Here the target is a band gap of 1.916 eV, within 0.200 eV. There are 10 crystals of four elements to choose from. We work through them one at a time with GLLB-SC in GPAW. Structural relaxation was done first, with PBE, not with the method used for the values here. The mean atomic mass is already known for every candidate. It is listed below.

| candidate | structure | mean atomic mass (u) |
|---|---|---|
| AlGa5As3P3 | Pm | 57.8 |
| ScSnSe2I | I-4m2 | 89.7 |
| ScAlGa2O6 | R3 | 30.7 |
| RbTl5BrCl5 | Pmmm | 113.7 |
| ZnCd2HgTe4 | I-4 | 125.1 |
| Na2LiBr2Cl | P3m1 | 41.4 |
| AlIn2Cu3O6 | C2/m | 45.3 |
| LiNb2AgO6 | R3 | 39.7 |
| Mg3SnPb2Se6 | C2/m | 90.0 |
| ZnBeCdS3 | P3m1 | 47.2 |

Earlier results for crystals of four elements show a pattern. Those with a higher mean atomic mass mostly have a smaller band gap. This guides our choice.

ScSnSe2I comes first. Its band gap is 1.319 eV.

This is below the target. Next comes AlGa5As3P3, whose mean atomic mass is lower: 57.8 u. It gives 1.734 eV.

This crystal meets the target of 1.916 eV. The search is complete.